The task is to find the share of Nb replaced by Au at which Nb (bcc) has a density of 10.33 g/cm³, to within 0.50 g/cm³. The calculations use LDA in GPAW 26.7.0. Keep in mind that runs are possible only at 0, 12.5, 62.5, 87.5 and 100 %.

The starting run at 87.5 % comes out at 18.03 g/cm³. Too high. With only one point we do not yet know which way to move, so we run at 12.5 % and get 10.42 g/cm³. With this, we are within the tolerance of the target, and no further runs are needed.